# Screening crystals of space group R3m by Debye temperature

Among 10 crystals of space group R3m, we look for one with a Debye temperature of 565 K, to within 10 K. Candidates are calculated one after another with PBEsol in Quantum ESPRESSO. The following table gives the known mean atomic mass for every candidate.

| candidate | mean atomic mass (u) |
|---|---|
| Zn2CdHgS4 | 71.5 |
| ZnHgS2 | 82.5 |
| B2SbAs | 54.6 |
| ZnHgSe2 | 106.0 |
| AlHgAsSe | 95.4 |
| SrPH | 39.9 |
| AlGaSbAs | 73.3 |
| YScIn2N4 | 52.4 |
| In7As6P | 91.7 |
| TlNO3 | 53.3 |

The choice of candidate rests on a trend from earlier results for crystals of space group R3m. Those with a higher mean atomic mass mostly show a lower Debye temperature. The calculation for Zn2CdHgS4, the first candidate, gives 243 K. Too low, so we move to a lower mean atomic mass. For YScIn2N4, with 52.4 u, the result is 560 K. This crystal is the one sought, and the search ends.